# Worked solution: matching the mean nearest-neighbour distance of NbN (WC type) by choice of thickness of a film with (11-20) faces

I want the thickness of a film with (11-20) faces at which NbN (WC type) has a mean nearest-neighbour distance of 2.151 Å, to within 0.002 Å. To find it, I run PET-MAD-S 1.6 calculations in UPET. For the calculations, I am limited to 5.9, 7.4, 8.9 and 10.3 Å.

My first calculation is at 5.9 Å, and the result is 2.114 Å. Starting from the extreme setting gave a value that is too low, so I move inward to 7.4 Å. The result is 2.151 Å. This satisfies the tolerance, so no further run is needed.